**Screening films that contain sulfur for a target work function**

Calculations with PBEsol in Quantum ESPRESSO 7.5 are used to identify which of 13 films that contain sulfur has a work function of 4.283 eV, within 0.070 eV. The candidates are treated one at a time. Values of the mean nearest-neighbour distance, known from earlier calculations, are tabulated below for all candidates.

| candidate | crystal structure | film | mean nearest-neighbour distance (Å) |
|---|---|---|---|
| LiNiSeS(11-20) | P3m1 | 5.2 Å | 2.28 |
| MnS2(001) | Fd-3m | 7.0 Å | 2.23 |
| PbS(110) | rock salt | 6.3 Å | 2.87 |
| Ba2TiNbS6(10-10) | P-3m1 | 17.5 Å | 2.57 |
| TlFeNiS2(100) | I-4m2 | 5.5 Å | 2.28 |
| OsSbS(001) | P2_1/c | 11.6 Å | 2.38 |
| Pb4SeS3(11-20) | R-3m | 10.5 Å | 2.84 |
| NbVS4(010) | Cmmm | 12.4 Å | 2.30 |
| VBS4(100) | I-4 | 12.6 Å | 1.94 |
| Cr3S4(001) | C2/m | 5.2 Å | 2.17 |
| Nb2CS(11-20) | P6_3/mmc | 8.2 Å | 2.23 |
| ZrTiS2(110) | P4mm | 7.4 Å | 2.42 |
| Pb2SeS(11-20) | R-3m | 10.6 Å | 2.85 |

Within films that contain sulfur, earlier results show a smaller work function mostly accompanying a larger mean nearest-neighbour distance, which guides the selection.

For MnS2(001), the first candidate, the calculated work function is 5.458 eV. As the value exceeds the target, the next candidate is chosen with a larger mean nearest-neighbour distance. This is Pb2SeS(11-20) (2.85 Å), which yields 4.424 eV. Since the value is too high, a candidate with a larger mean nearest-neighbour distance follows, namely PbS(110) with 2.87 Å. The calculation gives 4.314 eV. This crystal is the one looked for, and no further candidates need to be examined.